Setting pressure to reach a chosen change in volume per atom in GeSb2Se4 (I-4m2)

The change in volume per atom of GeSb2Se4 (I-4m2) is to be brought to -9.13 %, within 0.40 %, by adjusting the pressure. All runs use PET-OMAD-S in UPET. The runs were restricted to 2, 4, 6 and 8 GPa, and no other settings can be evaluated.

A first calculation is made at 4 GPa, with the result -5.98 %.

This is too high. As a single run does not show which direction to take, a second run is made at 6 GPa. It gives -8.34 %.

Moving further in the same direction, the next run is made at 8 GPa, with the result -10.41 %.

Between 6 GPa and 8 GPa, two neighbouring settings, the result passes through the target of -9.13 %. Neither setting, however, gives a value within the tolerance, so the search finds no match. The nearest value is -8.34 %, obtained with 6 GPa. Interpolating linearly gives an estimate of about 6.8 GPa for the target.